# A worked search: matching a target minimum direct gap among crystals that contain bismuth

Using rVV10 in the unnamed code, we calculate the minimum direct gap of one candidate at a time, looking among 12 crystals that contain bismuth for one that gives 0.329 eV within 0.060 eV. From earlier calculations, we already know the mean nearest-neighbour distance of each candidate. They are listed here.

```
candidate   structure  mean nearest-neighbour distance (Å)
Y2Bi2Te3S3         Pm                                2.837
InGeBi3Te7       P3m1                                3.088
Bi5SbTe9           Cm                                3.140
BiBr             C2/m                                2.994
TaSn2BiO6        Pmm2                                2.081
SnBiSbTe4         R3m                                3.143
BiSbAs2O8          Pm                                1.792
SnBiSbTe4        C2/m                                3.142
Bi2Te2S          R-3m                                3.070
SiBiTe3           R-3                                2.651
BiS2             C2/m                                2.485
BiSbTeSe2         R3m                                2.966
```

Earlier results tell us something helpful about crystals that contain bismuth: those with a larger mean nearest-neighbour distance mostly have a smaller minimum direct gap. We let this guide the search.

1. We start with Bi2Te2S. The calculation gives 0.145 eV.
2. To bring the value up toward the target, we try BiBr, with a smaller mean nearest-neighbour distance of 2.994 Å. The result is 0.349 eV.

This is within the tolerance of the target, so this crystal is the one we were looking for.